Goal of this workflow: among 14 crystals of space group Cm, find one whose band gap is within 0.20 eV of 4.24 eV. The candidates are calculated one at a time in the unnamed plane-wave code at the HSE06 level. We started from structures that had been relaxed with PBE. Each candidate's mean atomic mass is available from the outset and is listed below.

\begin{tabular}{lr}
\hline
candidate & mean atomic mass (u) \\
\hline
Zn5CdO6 & 44.61 \\
MgCd3O4 & 53.19 \\
ScAlN2 & 24.99 \\
TaNb3Bi2As2 & 128.43 \\
MgCoO2 & 28.81 \\
ZrTi3O8 & 30.23 \\
GaInO3 & 46.51 \\
HfCdO3 & 67.78 \\
Zn4CdGeO6 & 45.21 \\
ZnSnBi2O6 & 69.80 \\
In8SbN7 & 71.15 \\
MgSn3O4 & 55.55 \\
CaZn4CdO6 & 42.50 \\
SiGe2Sn3N8 & 45.82 \\
\hline
\end{tabular}

The search draws on a trend seen in earlier results for crystals of space group Cm: a higher mean atomic mass mostly comes with a smaller band gap.

We start with Zn5CdO6, which gives 2.03 eV. The result is below the target. Next is ScAlN2, whose mean atomic mass is lower at 24.99 u, and it comes out at 4.20 eV. This is the crystal we were looking for, and the search ends here.